# Searching crystals of space group C2/m for a target minimum direct gap

The aim is to find, among 14 crystals of space group C2/m, one with a minimum direct gap of 1.217 eV to within 0.100 eV. Each candidate was calculated in turn with LDA in CP2K.

The candidates with their known mean atomic mass:

```
candidate	mean atomic mass (u)
V2Zn2O7	31
Y2ScInN4	49
SiGe4	64
Zn2Sn3O8	47
YInCu2O4	49
Pb5Te3Se2	158
Mg2ZnC3N6	20
ScAl2In2N5	40
AlGaO3	29
SiGe7	67
As2Te3	107
Ge3PbO8	46
Si4Sn	46
Zr3Se2S4	62
```

Among earlier results for crystals of space group C2/m, those with a higher mean atomic mass mostly have a smaller minimum direct gap, which guides the choice here.

For V2Zn2O7, the first candidate, the minimum direct gap is 2.030 eV.

That is too high, so next is a crystal with a higher mean atomic mass: Zr3Se2S4, at 62 u. It gives 0.615 eV.

Since the value falls short, we chose ScAl2In2N5, with a lower mean atomic mass of 40 u, and obtained 2.040 eV.

Too high. A higher mean atomic mass should help, so YInCu2O4 (49 u) comes next, giving 1.209 eV.

This is the crystal sought, so the search ends here.